## Searching among crystals that contain gallium for a given elastic constant C11

The target is an elastic constant C11 of 362.6 GPa, within 10.0 GPa, among 11 crystals that contain gallium. Each candidate is calculated separately with PET-OMAD-S in UPET.

Earlier calculations give the volume per atom of each candidate:

```
candidate,volume per atom (Å³)
Ga3In2SbAs4 (R3m),26.1
GaBi (zinc blende),31.6
Ga3InBi3P (R3m),29.8
GaN (rock salt),9.4
Ga5BP2N4 (P3m1),12.7
Ga2In5P7 (R3m),23.9
Ga5Sb4As (R3m),27.3
AlGaBi2 (P-4m2),31.9
GaIn4CuS8 (F-43m),20.9
YSc2Ga2N5 (R3m),11.0
SrGaSnH (P3m1),21.2
```

Among crystals that contain gallium, a larger volume per atom mostly goes with lower values of elastic constant C11, according to earlier results. The search uses this.

The first candidate is Ga3InBi3P, with an elastic constant C11 of 72.1 GPa. The value is too low, so GaN is tried next for its smaller volume per atom of 9.4 Å³. It gives 367.2 GPa. This is the crystal that was looked for, and the search ends.